Target: a maximum zone-centre phonon frequency without LO shift of 197.34 cm⁻¹ ± 0.80 cm⁻¹ for InTe (P-6m2). Parameter varied: biaxial strain in the (0001) plane. Method: PBE+D4, CP2K. Only the settings -1.5, -0.75, 0, +0.75 and +1.5 % are available for the calculations.

The first run is made at 0 % and gives 204.46 cm⁻¹.

Above target, direction unknown. Second run at -0.75 %: 208.91 cm⁻¹.

Estimate (straight line through the last two runs): about +1.20 %. Next run at +1.5 %, nearest available. Result: 197.01 cm⁻¹.

This is within the tolerance, and the search ends.